The aim is to find the pressure at which Zr3PbO4F6 (Fm-3m) has a maximum zone-centre phonon frequency without LO shift of 703.2 cm⁻¹, to within 3.0 cm⁻¹. The runs use PBEsol in the unnamed plane-wave code. Calculations can be done at 0, 4, 8, 12 and 16 GPa and at no other setting.

The first run, at 0 GPa, gives 652.3 cm⁻¹. Too low on the first run, at the edge of the range. Only one direction is left to search. With 8 GPa, the result is 679.8 cm⁻¹.

The last two runs, joined by a straight line, point to about 14.8 GPa. So the next run is at 16 GPa, the nearest setting available, and it gives 704.6 cm⁻¹. That is within the tolerance, so the search stops here.